### A search through crystals that contain oxygen for a wanted value of minimum direct gap

Problem: among 12 crystals that contain oxygen, find one with a minimum direct gap within 0.2 eV of 1.9 eV. Method: HSE06+D3(BJ), in the unnamed plane-wave code, calculating one candidate after another. The atomic positions and cell shapes come from an earlier relaxation with PBEsol.

The mean atomic mass is already known for every candidate, as listed below.

| candidate | mean atomic mass (u) |
|---|---|
| ZrTiO4 (Pmn2_1) | 34 |
| HfTiO4 (P-4m2) | 48 |
| Cu2O (Pn-3m) | 48 |
| Zn3AlInO6 (R3m) | 39 |
| LiTaO3 (R-3c) | 47 |
| ZrHfTi2O8 (Pm) | 41 |
| HfGeO4 (P-42_1m) | 53 |
| Cu3AgO2 (R-3m) | 55 |
| TaSbO5 (Pm) | 55 |
| Al2O3 (R-3) | 20 |
| MgSnO3 (R-3) | 38 |
| ScAl2GaO6 (Cm) | 26 |

We can be guided by a trend seen before in crystals that contain oxygen: those with a higher mean atomic mass mostly have a smaller minimum direct gap.

For the first candidate, HfGeO4, we obtain a minimum direct gap of 4.4 eV.

Too high. We therefore choose Cu3AgO2, whose mean atomic mass is higher (55 u), and find 2.0 eV.

This crystal meets the requirement, and we stop here after two runs.